Sought: the biaxial strain in the (001) plane that gives HfSiO4 (I4_1/amd) a mean nearest-neighbour distance of 1.7205 Å, within 0.0020 Å. All runs were made with OFR2 in VASP. No settings other than -3, -1.5, 0, +1.5 and +3 % were considered in the calculations.

A first run is made at 0 %. It gives 1.7106 Å. The next run used +3 %, which gave 1.7309 Å. This setting was chosen on the side indicated by physics, since stretching a crystal usually moves its atoms apart and the preceding value was too low. By a linear estimate from the last two runs, the target lies at about +1.5 %. The run is made at the nearest available setting, +1.5 %, and gives 1.7208 Å. The target 1.7205 Å is thereby reached within the tolerance, and no further runs were made.